Which share of Sc replaced by Pb gives ScSe (rock salt) the wanted lattice parameter a

To find the share of Sc replaced by Pb at which the lattice parameter a of ScSe (rock salt) is 6.24 Å, within 0.04 Å, I ran a series of calculations with PBE in GPAW 26.7.0. I should add that I can only run the calculations at 0, 25, 50, 75 and 100 % and at nothing in between.

The first run, at 50 %, gave 5.89 Å. The value was too low. A single run says nothing about the direction, so the second run went to 75 %, where the result was 6.07 Å.

A linear estimate from the last two runs gives roughly 99 %, and since 100 % is the nearest available setting, I ran that and obtained 6.21 Å. Since this lies within the tolerance, the search was complete after three runs.